Selecting a crystal by elastic constant C44 among crystals of two elements

Target: an elastic constant C44 of 100 GPa within 5 GPa. Candidates: 14 crystals of two elements. Calculations: PET-OMat-S, UPET 0.3.1, one at a time. The volume per atom of each candidate is known from earlier calculations:

```
candidate   structure  volume per atom (Å³)
Li3Ge2         P4/mbm                16.975
VAu7            Fm-3m                17.739
TiMo8          I4/mmm                15.775
Li3Mg5           P3m1                21.599
CoNi3          P4/mmm                10.916
InFe3      Cu3Au type                13.850
YAs         rock salt                24.773
Ti5Co11          P4mm                11.947
MnRu3            R-3m                14.033
Ag3Rh           P-6m2                16.688
V3Cu            Pm-3n                13.005
TiGa12           Im-3                18.041
Li3In           Fm-3m                18.246
GeC3            P-4m2                 8.727
```

Trend for crystals of two elements from earlier results: larger volume per atom, mostly lower elastic constant C44. The candidates are chosen accordingly.

1. First, V3Cu. Result: 51 GPa.
2. Too low, so a crystal with a smaller volume per atom is next: GeC3, with volume per atom 8.727 Å³. It gives 228 GPa.
3. Linear estimate from the last two results: volume per atom about 11.821 Å³. Closest remaining candidate: Ti5Co11, at 11.947 Å³. Result: 101 GPa.

The result matches the target 100 GPa, so this is the crystal looked for. The search stops after three runs.